Suppose we need the electron affinity of Si (diamond) to be 3.87 eV, within 0.01 eV. We find the thickness of a hydrogen-capped film with (111) faces that achieves this by calculating with PBE in VASP 6.6.1 at one setting after another. The available settings are 9.5, 12.6, 15.8 and 18.9 Å. Any answer therefore has to be one of these values.

A first run at 15.8 Å returns 3.84 eV.

We are below the target. To learn which way to go, we need a second run, and at 18.9 Å it gives 3.87 eV. This result meets the target within the tolerance, so we stopped the search at this point.